Among 9 crystals of three elements, one with a minimum direct gap of 1.761 eV (tolerance 0.040 eV) is sought. Each candidate is calculated in turn at the TASK level in GPAW. Geometry relaxation had been carried out with rev-vdW-DF2 and was not repeated here.

The following table lists the candidates with their mean atomic masses, which are known beforehand.

<table>
<tr><th>candidate</th><th>structure</th><th>mean atomic mass (u)</th></tr>
<tr><td>WMo3O8</td><td>P-6m2</td><td>49.97</td></tr>
<tr><td>Ge2SeS</td><td>Amm2</td><td>64.07</td></tr>
<tr><td>MgSnSe2</td><td>P4mm</td><td>75.24</td></tr>
<tr><td>Ge4Se3S</td><td>Pm</td><td>69.94</td></tr>
<tr><td>MgSnO2</td><td>P4mm</td><td>43.75</td></tr>
<tr><td>PbSnS2</td><td>R-3m</td><td>97.51</td></tr>
<tr><td>Mo2Te3Se</td><td>P3m1</td><td>108.95</td></tr>
<tr><td>WMo3Te8</td><td>Pmm2</td><td>124.37</td></tr>
<tr><td>Sn2SeS</td><td>P2_1/m</td><td>87.11</td></tr>
</table>

Earlier results for crystals of three elements show that those with a higher mean atomic mass mostly have a smaller minimum direct gap. This guides the choice of candidates. The first candidate is WMo3Te8. Its minimum direct gap comes out as 1.075 eV. The result falls short of the target. The next candidate has a lower mean atomic mass: Mo2Te3Se (108.95 u), which gives 0.835 eV. The result for Mo2Te3Se does not follow the trend in mean atomic mass. The search is continued with this in mind. Since the value is below the target, MgSnSe2 is chosen next for its lower mean atomic mass of 75.24 u. It yields 1.786 eV. This meets the target of 1.761 eV, so the search ends with this crystal after three runs.